Among 10 crystals of space group P-3m1, the aim is a volume per atom of 13.78 Å³ within 1.00 Å³. Candidates are calculated one after another with r2SCAN in the unnamed plane-wave code. The following table lists the known mean atomic mass of every candidate.

| candidate | mean atomic mass (u) |
|---|---|
| Be3C2 | 10.21 |
| Sn2S3 | 66.72 |
| Rb3H | 64.35 |
| K2Br3 | 63.58 |
| MoTe2 | 117.05 |
| B2As3 | 49.28 |
| Mg3H4O5 | 13.08 |
| Zr2B3 | 42.98 |
| Ca3P2 | 36.44 |
| CrTe2 | 102.40 |

Among crystals of space group P-3m1, a higher mean atomic mass has mostly gone with a larger volume per atom in earlier results, and the search uses this as a guide. First comes CrTe2, whose volume per atom comes out as 26.71 Å³. For Sn2S3, chosen for its lower mean atomic mass of 66.72 u after a result that was too high, the calculation gives 24.00 Å³. This is too high, so a crystal with a lower mean atomic mass comes next: Zr2B3, whose mean atomic mass is 42.98 u. It gives 13.63 Å³. With this crystal found, the search is complete after three runs.